For YAl8Cu4 (I4/mmm), the question is which strain along [110] under uniaxial stress gives a transverse strain of -0.313 %, within 0.070 %. Calculations with PBE, run in GPAW, are used to answer it. Calculations are available only at the following settings: -3, -1.5, +1.5 and +3 %.

The first run, at +3 %, gives -0.615 %. Because a crystal that is stretched in one direction usually shrinks across it, a result that is too low tells us which side to search on. The next run uses +1.5 % and gives -0.319 %. This is close enough to -0.313 % to stop, after two runs in total.